The aim is a maximum zone-centre phonon frequency without LO shift of 701 cm⁻¹ for InAlN2 (Cm), within 1 cm⁻¹, and the biaxial strain in the (001) plane needed for it is determined by calculation (PBEsol, the unnamed code). Calculations can be carried out only at the following settings: -0.75, 0, +0.75 and +1.5 %.

A first run was made at 0 %, giving 696 cm⁻¹. A second run at +0.75 % was needed, because the value was too low and one run alone gives no direction. It yielded 692 cm⁻¹. Drawing a straight line through the last two results gives about -0.94 % for the target. At -0.75 %, the nearest setting available, 701 cm⁻¹ was found. This agrees with the target of 701 cm⁻¹ within the tolerance. The search is therefore completed, after three runs.